### A numerical search through crystals of space group Pm that contain selenium for a wanted formation energy

Using MACE with MACE-MPA-0, I determine which of 10 crystals of space group Pm that contain selenium has a formation energy of -0.35 eV/atom, to within 0.03 eV/atom, by calculating one candidate after another. Earlier calculations give the following volume per atom for the candidates.

| candidate | volume per atom (Å³) |
|---|---|
| TaNbSe5 | 28.3 |
| MgZnCdHgSe4 | 27.9 |
| TaSbSe5 | 38.2 |
| La8Se3S3N4 | 25.7 |
| Mg5ZnTeSe3S2 | 26.4 |
| Zn3CdSe4 | 25.3 |
| Mg2Hg2TeSe3 | 30.6 |
| MgZn3Se4 | 24.6 |
| Cd2SeSO8 | 13.6 |
| ZrHfTi2Se8 | 22.4 |

For crystals of space group Pm that contain selenium, earlier results show the volume per atom and the formation energy mostly rising together: a larger volume per atom, a higher formation energy. I choose the candidates with this in mind.

1. For the first candidate, MgZn3Se4, the result is -0.85 eV/atom.
2. The value is below the target. I move to Mg2Hg2TeSe3, whose volume per atom is larger (30.6 Å³), and obtain -0.69 eV/atom.
3. The last value is too low. I continue with TaSbSe5, whose volume per atom of 38.2 Å³ is larger, and get -0.33 eV/atom.

This is the crystal sought. The search is complete.